For Al4GeC2 (R3m), we look for the pressure at which the mean nearest-neighbour distance comes to 2.0528 Å, within 0.0050 Å. Each run is a calculation with PET-OMat-S in UPET. Calculations are available only at the following settings: 0, 4, 8, 12 and 16 GPa.

The search begins at 0 GPa, where the result is 2.1553 Å. The value so far is too high. Since pressure usually brings the atoms closer together, the next setting should lie on the side this indicates, so we try 4 GPa. It gives 2.1209 Å. A linear estimate from the last two runs puts the target at about 11.9 GPa. The nearest setting we can use is 12 GPa, and it gives 2.0721 Å. If we draw a straight line through the last two results, it meets the target near 15.2 GPa. We run at 16 GPa, the closest setting available, and obtain 2.0545 Å. This lies close enough to the target, and we stop here.